**Biaxial strain in the (0001) plane as a means of setting the minimum direct gap of Ge2SnN4 (R3m)**

The following runs, performed with rev-vdW-DF2 in VASP, seek the biaxial strain in the (0001) plane that brings the minimum direct gap of Ge2SnN4 (R3m) to 0.613 eV, with a tolerance of 0.020 eV. The calculations start from structures that had already been relaxed at the PBE level. Calculations are available only at the following settings: 0, +0.8, +1.6 and +2.4 %.

The initial setting is +0.8 %, and the corresponding result is 0.656 eV. As the result exceeds the target and the direction of change is not yet known, a further run follows at +1.6 %, giving 0.539 eV. The target of 0.613 eV is not reached within the tolerance at any available setting. It falls between the values obtained at +0.8 % and +1.6 %, which are neighbours in the list of settings. The setting +0.8 % gives the nearest value, 0.656 eV, and linear interpolation suggests about +1.09 % for the target.